Target density for Si11Ge5 (Pm): search over biaxial strain in the (001) plane

This search targets a density of 3.397 g/cm³, within 0.005 g/cm³, for Si11Ge5 (Pm), varying the biaxial strain in the (001) plane. All runs use r2SCAN in VASP 6.6.1. Runs can be performed at -1, -0.5, 0, +0.5 and +1 %, and at no other setting.

A first calculation at 0 % gives 3.345 g/cm³. It is known that stretching a crystal usually lowers its density. As the value was too low, the search moved to -1 %, and the result was 3.399 g/cm³. This lies within the tolerance of the target value, and the search ends here. Between the runs, the interpolated setting for exactly 3.397 g/cm³ is about -0.963 %.